Which biaxial strain in the (0001) plane brings the mean nearest-neighbour distance of LaRu3Si2 (P6/mmm) to 2.562 Å within 0.002 Å? PET-MAD-S 1.6 runs in UPET decide it. Only 0, +1.5, +3 and +4.5 % are available as settings.

At 0 % the result is 2.568 Å.

Too high at the first run, which used the outermost setting. The next run therefore uses +3 % and gives 2.543 Å.

Since the target falls between 0 % and +3 %, +1.5 % is tried. It gives 2.563 Å.

This is within tolerance, and the search ends after three runs.